The task is to find, among 12 films that contain arsenic, one whose ionisation energy equals 5.13 eV to within 0.03 eV. Candidates are calculated one after another with PBEsol, using VASP. For each candidate, the mean nearest-neighbour distance is already known from previous calculations:

| candidate | crystal structure | film | mean nearest-neighbour distance (Å) |
|---|---|---|---|
| Al6Sb3As2P(010) | Cm | 18.7 Å | 2.48 |
| Ga4InAs2P3(010) | Cm | 7.9 Å | 2.37 |
| Al2In2AsN3(010) | Cm | 5.3 Å | 1.99 |
| BaZn2As2(101) | I4/mmm | 11.7 Å | 2.66 |
| Ga3In2As5(11-20) | R3m | 6.2 Å | 2.50 |
| AlGa4As4P(100) | Imm2 | 8.0 Å | 2.40 |
| Ga6As5P(010) | Cm | 6.0 Å | 2.41 |
| AlInAsP(100) | Pmn2_1 | 4.1 Å | 2.39 |
| KSr2AsI2(11-20) | P-6m2 | 6.7 Å | 3.17 |
| Al2InAs3(11-20) | P3m1 | 6.2 Å | 2.48 |
| Al3GaBiAs3(11-20) | R3m | 10.3 Å | 2.48 |
| In3SbAsP(11-20) | P3m1 | 8.7 Å | 2.61 |

Previous results for films that contain arsenic reveal that the mean nearest-neighbour distance and the ionisation energy tend to move in opposite directions, those with a larger mean nearest-neighbour distance mostly having a lower ionisation energy. This helps to narrow the search.

The first candidate is Al6Sb3As2P(010), whose ionisation energy comes out as 4.83 eV. Since the value is too low, the next candidate should have a smaller mean nearest-neighbour distance. Ga4InAs2P3(010), with 2.37 Å, gives 5.14 eV. This crystal fulfils the requirement, and no further candidates need to be examined.